Goal: a band gap of 1.73 eV for MoTeS (Cm), within 0.01 eV, by varying the strain along [001] under uniaxial stress. All runs use PBE0@PBE in GPAW 26.7.0. All calculations use structures relaxed earlier with PBE+D3(BJ). Only the settings 0, +1.5, +3 and +4.5 % are available for runs.

The first run, at +4.5 %, gives 1.48 eV. The value from the first run, made at an end of the range, is too low. The settings left all lie on one side. The next run uses +1.5 % and yields 1.64 eV. The linear estimate from the last two runs is about -0.2 %. The next run uses the nearest available setting, 0 %, and gives 1.73 eV. That is close enough to 1.73 eV, and no further runs are made.

The complete list of runs, in chronological order, is as follows.

```
strain (%)	band gap (eV)
4.5	1.48
1.5	1.64
0	1.73
```